## Search among crystals of space group Pnnm for a given heat capacity at 300 K

The task is to find, among 11 crystals of space group Pnnm, one with a heat capacity at 300 K of 24.64 J/(K·mol of atoms) to within 0.10 J/(K·mol of atoms). Candidates are calculated one by one with PET-OMAD-S in UPET.

Earlier calculations give the mean nearest-neighbour distance of every candidate, as set out in the following table.

| candidate | mean nearest-neighbour distance (Å) |
|---|---|
| FeP2 | 2.213 |
| OsS2 | 2.315 |
| CdCl2 | 2.594 |
| OsAs2 | 2.443 |
| RuP2 | 2.272 |
| FeS2 | 2.193 |
| RuSe2 | 2.437 |
| FeTe2 | 2.521 |
| FeSe2 | 2.327 |
| FeAs2 | 2.333 |
| RuAs2 | 2.437 |

The choice is guided by earlier results for crystals of space group Pnnm, in which a larger mean nearest-neighbour distance is mostly accompanied by a higher heat capacity at 300 K.

For FeAs2, the first candidate, the heat capacity at 300 K comes out at 22.86 J/(K·mol of atoms). The value lies below the target, so FeTe2, whose mean nearest-neighbour distance of 2.521 Å is larger, is calculated next, giving 23.75 J/(K·mol of atoms). With the result below the target, CdCl2 follows, having a mean nearest-neighbour distance of 2.594 Å, which is larger. Its result is 24.68 J/(K·mol of atoms). The result falls within the tolerance of the target, so this is the crystal being sought.